The search concerns 11 crystals of space group F-43m, and the goal is a density of 11.15 g/cm³, within 0.20 g/cm³. With PBEsol in the unnamed code, the candidates are calculated one at a time. For every candidate the mean atomic mass is known in advance. The values are given below.

```
candidate   mean atomic mass (u)
ZrTiIrMo                   106.8
TiAlIrW                    112.7
Ag8SO3                      78.6
HfTaAl4                     77.9
Cu4AuSn                     95.0
MnAlFeCo                    49.2
ZrMnIrGe                   102.8
HfMnIrGe                   124.6
Ga2SbP                      73.0
InFe4AuSe8                  83.4
TiMnIrGe                    91.9
```

In the search that follows, one guide is the trend seen earlier for crystals of space group F-43m: where the mean atomic mass is higher, the density is mostly higher as well.

1. A first calculation, for HfMnIrGe, yields a density of 14.37 g/cm³.
2. Since the value exceeds the target, the search moves to ZrMnIrGe, whose mean atomic mass of 102.8 u is lower. Its result is 11.71 g/cm³.
3. According to a straight line through the two most recent results, the target corresponds to a mean atomic mass of about 98.2 u. Of the crystals not yet calculated, Cu4AuSn, with 95.0 u, lies nearest, and it gives 11.33 g/cm³.

With this result inside the tolerance, the search among the crystals stops here.